At what biaxial strain in the (0001) plane does the maximum zone-centre phonon frequency without LO shift of GaInS3 (R3c) come to 362.37 cm⁻¹, within 2.00 cm⁻¹? Calculations with SevenNet-l3i5+D3(BJ) in SevenNet will settle this. It is worth stating the constraint explicitly: the only settings available for runs are -3, -1.5, 0, +1.5 and +3 %.

Starting at 0 %, we find 342.44 cm⁻¹.

That is too low, and from one run we cannot tell which way to go. So we try −1.5 % as well, which gives 352.94 cm⁻¹.

A linear estimate from the last two runs puts the target at roughly −2.8 %. The nearest setting is −3 %, which gives 362.42 cm⁻¹.

The result is close enough to the target of 362.37 cm⁻¹, and no further runs are needed.